What share of S replaced by As gives PtSeS (sheet) the wanted density of states near the Fermi level

For PtSeS (sheet) I look for the share of S replaced by As that brings the density of states near the Fermi level to 0.19 states/eV per atom, give or take 0.06 states/eV per atom, using PBEsol in VASP. Runs are possible at 0, 8.33, 12.5 and 25 % only, so I have to work with those points.

At 25 % the first run gives 0.45 states/eV per atom.

Result of the first run too high, and that run used the extreme setting at its end of the range. So I can only move one way. 12.5 % gives 0.34 states/eV per atom.

Closer, but not there yet. I go on to 0 %, which gives 0.01 states/eV per atom.

Taking the last two points as a straight line puts the target at roughly 6.8 %, so I go to 8.33 %, the nearest setting. It gives 0.30 states/eV per atom.

No setting reaches 0.19 states/eV per atom within the tolerance. The neighbouring settings 0 % and 8.33 % give results on either side of it, but neither is close enough. The closest is 8.33 %, at 0.30 states/eV per atom. A straight line between the two results reaches 0.19 states/eV per atom at about 5.2 %.